Among 10 crystals of space group C2 that contain oxygen, the aim is to find one whose band gap equals 6.64 eV to within 0.20 eV. Candidates are calculated one after another with LDA in CP2K 2026.2. The following table gives the known mean atomic mass of every candidate.

| candidate | mean atomic mass (u) |
|---|---|
| Ge2CO6 | 28.1 |
| SnSiO4 | 35.1 |
| SiC3O8 | 16.0 |
| Y2ScCu2AgO6 | 46.1 |
| Sn2CO6 | 38.4 |
| SnC3O8 | 23.6 |
| TiO2 | 26.6 |
| V2ZnCdO7 | 35.6 |
| Si2SnO6 | 30.1 |
| SiO2 | 20.0 |

For crystals of space group C2 that contain oxygen, earlier results indicate that the mean atomic mass and the band gap mostly move in opposite directions: a higher mean atomic mass tends to accompany a smaller value of band gap. The choice of candidates follows this.

1. The search starts with Y2ScCu2AgO6, whose band gap comes out as 2.51 eV.
2. Too low a value calls for a lower mean atomic mass, so TiO2 (26.6 u) follows. It gives 3.63 eV.
3. The result lies below the target. The search therefore moves to SiC3O8, whose mean atomic mass is lower at 16.0 u, and obtains 6.66 eV.

The crystal therefore meets the requirement, and no further candidate is examined.